# Finding a crystal with a set Debye temperature among crystals that contain boron

To find which of 11 crystals that contain boron reaches a Debye temperature of 510.30 K within 20.00 K, we ran PET-OMat-S calculations in UPET, one candidate at a time.

Each candidate's mean nearest-neighbour distance had been calculated earlier. These values are given below.

| candidate | structure | mean nearest-neighbour distance (Å) |
|---|---|---|
| FeCoNi2B4 | Pmm2 | 1.9521 |
| B5Sb3As2 | R3m | 2.1675 |
| FeNiB8 | C2/m | 1.7649 |
| ZrNbSiB | R3m | 2.4271 |
| VCrB2 | C2/m | 1.9778 |
| CoNiB2 | Amm2 | 1.9453 |
| NbCoB | P-62m | 2.2834 |
| Fe7CoB4 | Cmm2 | 2.1419 |
| Fe3CoNi4B4 | Amm2 | 2.1205 |
| CoNiB | Ima2 | 2.1186 |
| AlIn4BAs5P | Cm | 2.4278 |

Earlier results for crystals that contain boron showed that those with a larger mean nearest-neighbour distance mostly have a lower Debye temperature. This guided the choice of candidates.

We started with AlIn4BAs5P, which gave 281.21 K. The value was below the target. We moved to a smaller mean nearest-neighbour distance and took B5Sb3As2 (2.1675 Å), which gave 507.51 K. So this was the crystal in question, found after two runs.